## On the strain along [0001] under uniaxial stress required for a given volume per atom of SiO2 (P3_121)

This section seeks the strain along [0001] under uniaxial stress that brings the volume per atom of SiO2 (P3_121) to 12.43 Å³ within 0.02 Å³, using a series of non-SCC DFTB calculations in DFTB+ 25.1. The set of settings at which calculations were possible is limited to 0, +1.2, +2.4 and +3.6 %.

Calculated at 0 %, the value is 12.30 Å³. The search has so far produced a value that is too low. As stretching a crystal usually gives it more volume, the next run is made at +2.4 %, which returns 12.59 Å³. A straight line through the last two results reaches the target at about +1.1 %. The nearest available setting is +1.2 %, which gives 12.44 Å³. This value meets the target of 12.43 Å³ within the tolerance, so no further runs are required.

All of the calculations mentioned in the preceding paragraphs are summarised below in chronological order.

```json
[
  {"strain (%)": 0, "volume per atom (Å³)": 12.30},
  {"strain (%)": 2.4, "volume per atom (Å³)": 12.59},
  {"strain (%)": 1.2, "volume per atom (Å³)": 12.44}
]
```